We search 12 crystals of two elements for a minimum direct gap of 2.8 eV, within 0.1 eV, running r2SCAN+D3(BJ) in GPAW for one candidate at a time. The crystal structures had been relaxed with PBE before these calculations.

Here are the candidates with their known mean atomic masses:

```
candidate,mean atomic mass (u)
SiC (wurtzite),20
CO2 (R32),15
ZnO (wurtzite),41
BP (R-3m),21
GeSe2 (I-42d),77
SnO2 (R32),50
BaO (rock salt),77
Si3P4 (P6_3),30
ZnS (P3m1),49
Si3N4 (Fd-3m),20
SnO2 (P3_221),50
AlSb (wurtzite),74
```

We choose candidates with one rule in mind: in earlier results for crystals of two elements, those with a higher mean atomic mass mostly had a smaller minimum direct gap. The first candidate is SiC, with a minimum direct gap of 4.5 eV. The last value is too high. A higher mean atomic mass points to ZnO, at 41 u, which gives 1.2 eV. The linear estimate from the last two results points to a mean atomic mass near 31 u. The nearest remaining crystal is Si3P4 (30 u), which gives 0.9 eV. The rule of thumb fails for Si3P4, whose result moved away from the target. The mean atomic mass alone does not settle it, so we keep going. Because the result is too low, BP is calculated next. Its mean atomic mass of 21 u is lower, and it yields 2.7 eV. That matches the target within the tolerance. This crystal is the one we were looking for.